We seek the pressure at which Ba2TaSbO6 (Fm-3m) attains a minimum direct gap of 1.54 eV to within 0.02 eV, determining it through LDA calculations in GPAW. Because runs can be performed only at 0, 2.5, 5 and 10 GPa, the discussion that follows is confined to these settings.

The opening run is made at 0 GPa and returns 1.63 eV. A value that is too high at the very end of the range leaves only the settings on one side to be tried, and the search accordingly moved to 2.5 GPa, where the result was 1.53 eV.

This value is within the tolerance of the target, so no further runs were needed, and the search was complete after two runs. An interpolation between the runs places the exact value of 1.54 eV at about 2.25 GPa.